# Looking through crystals of two elements for a set value of effective electron mass

We have 8 crystals of two elements and want the one whose effective electron mass is 0.27 mₑ, give or take 0.01 mₑ. Using PBEsol+D3(BJ) in PySCF, we compute the effective electron mass candidate by candidate. For the structures, we relied on a prior relaxation with PBEsol. Earlier calculations give us the minimum direct gap of every candidate, listed below.

```
candidate	minimum direct gap (eV)
ZnSe (zinc blende)	1.133
GaP (zinc blende)	1.748
GaAs (zinc blende)	0.342
AlN (wurtzite)	4.189
ZnS (zinc blende)	1.990
GaN (zinc blende)	1.641
ZnO (zinc blende)	0.480
KH (rock salt)	3.110
```

The choice is guided by earlier results for crystals of two elements, in which those with a larger minimum direct gap mostly have a larger effective electron mass. The first candidate, GaAs, comes out at 0.02 mₑ. That is too low, so next we take a crystal with a larger minimum direct gap: KH, whose minimum direct gap is 3.110 eV. It gives 0.58 mₑ. Going by a straight line through the last two points, a minimum direct gap of about 1.578 eV should hit the target. The nearest candidate left is GaN (1.641 eV), giving 0.15 mₑ. Drawing a straight line through the two latest results, we expect the target near a minimum direct gap of 2.051 eV. We take ZnS (1.990 eV) and get 0.16 mₑ. Let's close this search. Our rule and the runs so far tell us the right crystal should sit between 1.990 eV and 3.110 eV in minimum direct gap. There is no remaining candidate in that interval. Of everything we computed, ZnS came closest, with 0.16 mₑ.